At which strain along [001] under uniaxial stress does the density of Mn2TeSe (P4/mmm) come to 5.90 g/cm³, within 0.01 g/cm³? This is answered with PBE in GPAW 26.7.0. The calculations cover only the settings -3, -1.5, 0, +1.5 and +3 %.

Starting at -3 %, the value is 6.09 g/cm³. The next run uses -1.5 % and gives 6.05 g/cm³. This choice follows from the last result, which was too high, and from the fact that stretching a crystal usually lowers its density. A straight line through the last two runs reaches the target at about +4.1 %. The nearest setting available is +3 %. It gives 5.89 g/cm³. That is within the tolerance, so no further run is needed.